Task: among 15 crystals that contain germanium, find one with a mean nearest-neighbour distance of 2.7516 Å to within 0.0300 Å. Candidates are calculated one after another with r2SCAN+rVV10 in the unnamed plane-wave code.

Here is the mean atomic mass for every candidate, known before the search:

| candidate | structure | mean atomic mass (u) |
|---|---|---|
| GeBiSbS4 | R3m | 75.94 |
| Sc2GeS4 | R3m | 41.54 |
| Sc2GeTe3Se | Imm2 | 89.19 |
| TiGeO4 | Cmmm | 30.75 |
| Zr3TiNi4Ge4 | P-43m | 70.57 |
| Hf3Si4Ge4C3 | R3m | 69.60 |
| Co4SiGe | P-6m2 | 56.07 |
| Al3Ni4Ge | Im-3m | 48.54 |
| ZnGeO3 | R-3 | 37.20 |
| GeSnO3 | R32 | 47.87 |
| Ge4TeSe2S | Pm | 76.02 |
| SrGeCO | P3m1 | 47.06 |
| GeSnSeS | Pm | 75.59 |
| TiGe3O8 | Pmmm | 32.81 |
| Ge2Sb2Te5 | P-3m1 | 114.09 |

The choice is guided by earlier results for crystals that contain germanium, where a higher mean atomic mass mostly came with a larger mean nearest-neighbour distance.

First candidate: GeSnSeS, with a mean nearest-neighbour distance of 2.5596 Å. Below target. Next is Sc2GeTe3Se, with a higher mean atomic mass (89.19 u). Result: 2.7585 Å. This one fits 2.7516 Å within the tolerance, so the search ends here after two runs.